The density of CoOsSb4 (P2/m) as a function of biaxial strain in the (001) plane

Calculations with LDA in VASP serve to establish the biaxial strain in the (001) plane at which CoOsSb4 (P2/m) attains a density of 9.80 g/cm³, within 0.02 g/cm³. The available runs are restricted to the settings -1, 0, +1 and +2 %.

The first run, at 0 %, gives 10.12 g/cm³. The last value was too high. Because stretching a crystal usually lowers its density, the search continued at +2 %, where the value is 9.81 g/cm³. The result agrees with the target of 9.80 g/cm³ within the tolerance, so no further run is needed.